Of 11 point defects in crystals that contain arsenic, the aim was to identify one with a change in volume per atom of -1.361 %, to within 0.100 %. The change in volume per atom was obtained with r2SCAN in VASP, candidate by candidate.

Values of the distance to the site's neighbours for all candidates came from earlier calculations and are shown below.

| candidate | crystal structure | defect | mean distance to neighbours (Å) |
|---|---|---|---|
| In3AsP2 | I4/mmm | Si-doped, cell of 30 atoms | 2.56 |
| InHgAsSe | R3m | Cd-doped, cell of 28 atoms | 2.64 |
| Al2GaAs2P | Cm | 25% Te | 2.70 |
| GaCdPd10As2 | Pmmm | 10% Ag | 2.66 |
| K4Na4AsPCl2 | Pm | Te-doped, cell of 24 atoms | 3.38 |
| Al2AsP | Pm | 8.33% S | 2.46 |
| Ga2AsP | P3m1 | Sn-doped, cell of 36 atoms | 2.54 |
| Ta4As3P | C2 | Sb-doped, cell of 32 atoms | 2.71 |
| AlGaInAs3 | P3m1 | 11.1% Si | 2.44 |
| AlBAs2 | Cm | Si-doped, cell of 32 atoms | 2.38 |
| AlAs | wurtzite | Be-doped, cell of 36 atoms | 2.30 |

Earlier results for point defects in crystals that contain arsenic showed that those with a larger distance to the site's neighbours mostly had a larger change in volume per atom, and this guided the choice of candidates.

The search began with Sb-doped Ta4As3P, which gave 1.368 %. To bring the value down, the search moved to a smaller distance to the site's neighbours: Be-doped AlAs, with 2.30 Å, gave -1.367 %. The search therefore ended with this crystal, which came within the tolerance of the target.